### Which of the crystals of space group P1 has the volume per atom we want

The goal is to find, among 11 crystals of space group P1, one with a volume per atom of 34.1 Å³ to within 0.6 Å³. We compute the volume per atom candidate by candidate, using SevenNet-l3i5 in SevenNet.

Here is the mean atomic mass of each candidate, which is already known:

| candidate | mean atomic mass (u) |
|---|---|
| GaInP2N4O2 | 33 |
| Ca4Zr4S7O5 | 41 |
| Ba2AsPBr2 | 90 |
| TaSbO5 | 55 |
| Al2GaInSbAs3 | 73 |
| Al2GaInSbP3 | 57 |
| Zr3HfO8 | 48 |
| Li4AlGa3O8 | 24 |
| ZnCu2GeTe2Se2 | 85 |
| Al2GaInSbN3 | 50 |
| ScAl5WO12 | 29 |

Here is what guides the choice: among crystals of space group P1, a higher mean atomic mass mostly goes with a larger volume per atom, going by earlier results.

First up is Al2GaInSbP3, at 24.4 Å³. Below the target. Next is ZnCu2GeTe2Se2, whose mean atomic mass is higher at 85 u, giving 25.1 Å³. The result lies below the target. The next candidate therefore has a higher mean atomic mass, namely Ba2AsPBr2 at 90 u, and gives 34.1 Å³. Here we have it: this crystal is the one we wanted.